At which pressure does the minimum direct gap of CuBSe2 (I-42d) equal 2.10 eV, within 0.02 eV? HSE06 calculations in VASP 6.6.1 are used to answer this. Runs are available at 0, 3, 6 and 12 GPa and at no intermediate or further settings.

The run at 0 GPa is the first and gives 2.41 eV. With the first run at the edge of the range giving too high a value, the search could only move in one direction. 6 GPa was therefore used next and gave 2.25 eV. A straight line through the last two runs reaches the target at about 11.6 GPa. The nearest available setting is 12 GPa, which gives 2.10 eV. This is sufficiently close to the target of 2.10 eV, so the search ends after three runs.